The aim is to locate the biaxial strain in the (001) plane for which CeO2 (fluorite) has a strain normal to the plane of −0.889 %, accurate to 0.100 %, and VASP calculations at the LAK level serve this purpose. Because runs can be performed only at -2, -1, +1 and +2 %, the discussion that follows is confined to these settings.

A calculation at +1 % provides the starting value of −0.553 %.

The result so far was too high, and since a crystal that is stretched in a plane usually gets thinner across it, the next run used +2 %, which gave −1.077 %. The search ended without a suitable setting. The target of −0.889 % lies between the results for +1 % and +2 %, which are neighbours among the available settings, but neither falls within the tolerance. The closer of the two is +2 %, with −1.077 %, and a straight line between the two results reaches the target at about +1.6 %.